# Finding the right elastic constant C11 among crystals that contain strontium

Which of 12 crystals that contain strontium had an elastic constant C11 of 154 GPa, within 5 GPa? The elastic constant C11 was calculated for one candidate at a time with PET-OMat-S in UPET 0.3.1.

The table below shows the volume per atom for every candidate, taken from earlier calculations.

| candidate | structure | volume per atom (Å³) |
|---|---|---|
| Sr4TeSe3 | Pm-3m | 33.1 |
| SrLiAs | P-6m2 | 24.5 |
| BaSrSi4 | P-3m1 | 24.7 |
| SrHfSb2Te2 | P4mm | 29.1 |
| SrFe2SnO6 | P4/mmm | 11.8 |
| Sr4AlGa3Si4H4 | P3m1 | 19.0 |
| SrLiGaP2 | I-4m2 | 20.0 |
| SrHfBi6 | P4/mmm | 30.6 |
| Sr2CoIrO6 | I4/m | 12.6 |
| SrMg2Bi2 | P-3m1 | 32.9 |
| SrFeSnAsO6 | R3 | 13.5 |
| Sr2SmIn | Heusler | 37.4 |

Earlier results for crystals that contain strontium showed that those with a larger volume per atom mostly had a lower elastic constant C11, and this guided the choice.

First came BaSrSi4, and its elastic constant C11 turned out to be 112 GPa. The result fell short, so a crystal with a smaller volume per atom came next. Sr4AlGa3Si4H4, at 19.0 Å³, gave 138 GPa. A linear estimate from the last two results pointed to a volume per atom of roughly 15.5 Å³. The closest candidate left was SrFeSnAsO6 (13.5 Å³), which gave 153 GPa. With that result, the search had found its crystal after three runs.